The task is to find the pressure at which IrO2 (rutile) has a change in volume per atom of −0.90 %, to within 0.10 %. The calculations use LDA in Quantum ESPRESSO 7.5. The calculations can be set up for the following settings and no others: 3, 6, 9 and 12 GPa.

A first run at 9 GPa returns −2.66 %. Since the value is too low and the direction is unknown, we try 6 GPa. This gives −1.82 %. A straight line through the last two points hits the target at about 2.7 GPa. At 3 GPa, the closest available, we obtain −0.93 %. This falls within the tolerance. The search is complete after three runs.